**Target density of states near the Fermi level among crystals that contain hafnium**

Which of 16 crystals that contain hafnium has a density of states near the Fermi level of 0.121 states/eV per atom, within 0.030 states/eV per atom? Density of states near the Fermi level is calculated for one candidate at a time with optB88-vdW in SIESTA 5.4.2. Before the property calculations, each structure was relaxed with r2SCAN.

Each candidate is listed with its known mean atomic mass.

```
candidate          mean atomic mass (u)
Hf4CN (Cmmm)                     123.33
HfTiCrN3 (Imm2)                   53.40
HfTaC (P3m1)                     123.82
ZrHf5C2 (C2)                     125.96
Hf2TiTaSi4 (Pmmm)                 87.27
ZrHf5N2 (C2)                     126.46
Hf2N (rutile)                    123.66
HfTi3CN3 (R3m)                    47.02
Zr3HfC4 (Pm-3m)                   62.53
HfNbC (R3m)                       94.47
HfTaSi (Ima2)                    129.17
HfTi2CN2 (P-3m1)                  52.37
ZrHf5O2 (C2)                     126.96
HfTiWSi6 (P2)                     64.30
ZrHfC2 (Pmmn)                     73.43
Hf3Ge2 (P4/mbm)                  136.15
```

Earlier results for crystals that contain hafnium show that those with a higher mean atomic mass mostly have a higher density of states near the Fermi level. This guides the choice of candidates.

The search starts with HfTaSi, which gives 0.534 states/eV per atom. The value is too high. ZrHfC2, whose mean atomic mass is lower at 73.43 u, is calculated next and gives 0.141 states/eV per atom. The crystal sought has been found, after two runs.